Selection among crystals that contain gadolinium by volume per atom

The search covers 12 crystals that contain gadolinium. Its aim is a volume per atom of 14.19 Å³, within 0.50 Å³. Each step is one calculation with PBE+U in VASP.

The mean atomic mass of each candidate is already known. The table lists it.

<table>
<tr><th>candidate</th><th>structure</th><th>mean atomic mass (u)</th></tr>
<tr><td>Gd5Cu2Hg</td><td>I4/mcm</td><td>139.24</td></tr>
<tr><td>GdNi8As2P3</td><td>Pmmn</td><td>62.11</td></tr>
<tr><td>GdHo2Fe2Ge7</td><td>Amm2</td><td>92.27</td></tr>
<tr><td>Gd2MgPt9</td><td>R3m</td><td>174.54</td></tr>
<tr><td>Gd3Ag3Pt</td><td>R-3</td><td>141.49</td></tr>
<tr><td>GdPtGe</td><td>Pnma</td><td>141.65</td></tr>
<tr><td>GdErSn</td><td>P6_3/mmc</td><td>147.74</td></tr>
<tr><td>PrGdS3</td><td>Cmcm</td><td>78.87</td></tr>
<tr><td>Gd3MgNi14</td><td>R3m</td><td>73.21</td></tr>
<tr><td>Gd3Ga8Au2Hg</td><td>Immm</td><td>116.00</td></tr>
<tr><td>NaGdNi6O8</td><td>R3</td><td>41.27</td></tr>
<tr><td>Gd2CoSi2</td><td>C2/m</td><td>85.92</td></tr>
</table>

Among crystals that contain gadolinium, a higher mean atomic mass mostly goes with a larger volume per atom. This rule comes from earlier results. It is used to pick the next candidate.

1. The search starts with Gd3Ga8Au2Hg. The result is 20.09 Å³.
2. This is above the target. The next candidate should have a lower mean atomic mass. The choice is Gd3MgNi14 (73.21 u), which gives 13.92 Å³.

The crystal matches the target within the tolerance. No further candidates are needed.